Locating the pressure at which Ge2PbC (P3m1) reached the desired Fermi velocity

The question was at which pressure the Fermi velocity of Ge2PbC (P3m1) would reach 7.891 ×10⁵ m/s, within 0.040 ×10⁵ m/s. Calculations with SCAN in GPAW were used to answer it. The calculations started from structures that had already been relaxed with r2SCAN+rVV10. Only the settings 0, 2, 4 and 6 GPa were open to calculation.

A first run was made at 0 GPa. It gave 7.350 ×10⁵ m/s. The opening run sat at the limit of the available settings and fell short of the target. With every remaining setting lying on one side, 2 GPa followed and gave 7.598 ×10⁵ m/s. The last two runs, joined by a straight line, pointed to about 4.4 GPa. The next run was therefore made at 4 GPa, the nearest setting available, and gave 7.807 ×10⁵ m/s. Moving further in the same direction, to 6 GPa, gave 7.994 ×10⁵ m/s, since the last step had not gone far enough. Although the target of 7.891 ×10⁵ m/s lay between the results of the adjacent settings 4 GPa and 6 GPa, neither result fell within the tolerance. 4 GPa came closest, giving 7.807 ×10⁵ m/s. Interpolating linearly between the two results, the target would have been reached at about 4.9 GPa.

All calculations mentioned in this section appear below, listed in the sequence in which they were run.

| pressure (GPa) | mean Fermi velocity (×10⁵ m/s) |
|---|---|
| 0 | 7.350 |
| 2 | 7.598 |
| 4 | 7.807 |
| 6 | 7.994 |